Among 11 crystals that contain tin, we look for a crystal whose elastic constant C13 equals 78.4 GPa within 2.0 GPa. Each candidate is calculated in turn with r2SCAN in the unnamed plane-wave code. For each candidate, the volume per atom is known from earlier calculations and appears in the table below.

| candidate | structure | volume per atom (Å³) |
|---|---|---|
| Ni3Cu3Sn2 | P-6m2 | 13.195 |
| MnNiSn | P6_3/mmc | 15.275 |
| CoNiSn2 | P4/mmm | 15.304 |
| Si2Ge3Sn | I-4m2 | 23.576 |
| MgSnO3 | R-3 | 11.286 |
| CaSn2PbO6 | P4/mmm | 13.242 |
| CaCoNiSn2 | I-4m2 | 20.422 |
| Zr2GeSnO8 | I-42m | 10.916 |
| Zn2SiSnP4 | I-4 | 20.697 |
| Sn3N4 | P6_3/m | 16.645 |
| Ag2AuSn | P3m1 | 19.530 |

We rely on earlier results for crystals that contain tin, in which a larger volume per atom mostly accompanies a lower elastic constant C13, to select among the candidates.

For Ni3Cu3Sn2, the first candidate, we obtain an elastic constant C13 of 115.7 GPa. This is too high, so we turn to a crystal with a larger volume per atom: CaCoNiSn2, with 20.422 Å³, gives 59.0 GPa. The straight line through the last two results meets the target at a volume per atom of about 17.949 Å³, so Sn3N4, with 16.645 Å³, comes next. It gives 78.1 GPa. This crystal meets the requirement, and no further candidates need checking.